The question is at which biaxial strain in the (001) plane the mean nearest-neighbour distance of GePb4C3 (P-4m2) reaches 2.355 Å, within 0.001 Å. This can be answered with calculations using PBEsol in VASP. Only the following settings can be run: -2, -1, 0, +1 and +2 %.

The first run, at 0 %, gives 2.365 Å. So far the result is too high, and because stretching a crystal usually moves its atoms apart, the search moves to -1 %. That run gives 2.359 Å. A linear estimate based on the last two runs suggests -1.7 %. The closest setting is -2 %, and the calculation there gives 2.355 Å. That is within tolerance of the target, so the search stops here.